Finding a crystal with a chosen minimum direct gap among crystals of space group I-4 that contain tellurium

Among 12 crystals of space group I-4 that contain tellurium, one with a minimum direct gap of 2.14 eV (tolerance 0.05 eV) is sought. Each candidate is calculated separately, HSE06 in VASP. Each candidate's formation energy is already known from earlier calculations, as listed below.

```
candidate    formation energy (eV/atom)
GaAgHg2Te4                      −0.3334
GaInCdTe4                       −0.4982
GaCuHg2Te4                      −0.3489
LiGaHg2Te4                      −0.5103
MgAg2SiTe4                      −0.3930
CdAg2SiTe4                      −0.2853
GaInHgTe4                       −0.4144
CuAgHgSiTe4                     −0.2192
MgGaInTe4                       −0.6148
ZnAg2SiTe4                      −0.2947
ZnCuAgSiTe4                     −0.2829
CdCuAgSiTe4                     −0.2917
```

Among crystals of space group I-4 that contain tellurium, a higher formation energy has mostly gone with a smaller minimum direct gap in earlier results. The search uses this to pick candidates.

First candidate: GaAgHg2Te4, minimum direct gap 0.46 eV.

The result is too low. Moving to a lower formation energy, LiGaHg2Te4 at −0.5103 eV/atom gives 1.21 eV.

Too low, so a crystal with a lower formation energy is next: MgGaInTe4 (formation energy −0.6148 eV/atom). It gives 2.11 eV.

This crystal matches the target within the tolerance, which ends the search after three runs.